Here we want to know what biaxial strain in the (001) plane brings the density of InP (zinc blende) to 4.899 g/cm³, within a tolerance of 0.010 g/cm³. Each step is a calculation with Vashishta using LAMMPS. You cannot pick any value you like here. Runs are possible at -3, -1.5, 0, +1.5 and +3 %, and at no other settings.

At −1.5 %, the first run comes out at 4.857 g/cm³. So far the value is too low. Since stretching a crystal usually lowers its density, the next setting should lie on the side this points to, so we try −3 %. It gives 4.900 g/cm³. That is within the tolerance of the target, so the search is finished. An interpolation between the runs suggests that exactly 4.899 g/cm³ lies at about −2.97 %.